Finding the thickness of a film with (001) faces at which TiO2 (I4_1/amd) reaches a set mean nearest-neighbour distance

Target: a mean nearest-neighbour distance of 1.9157 Å for TiO2 (I4_1/amd), with a tolerance of 0.0006 Å. The setting to vary is the thickness of a film with (001) faces, and the calculations use PBEsol in Quantum ESPRESSO 7.5. Only the settings 4.8, 7.2, 9.6 and 12 Å are available, so the search is limited to these values.

The first run, at 7.2 Å, gives 1.9251 Å.

That is too high. One run does not show which way to go, so a second run follows at 12 Å. It gives 1.9277 Å.

Wrong direction. Going to the other side, at 4.8 Å, gives 1.9153 Å.

This meets the target of 1.9157 Å within the tolerance. The search is complete.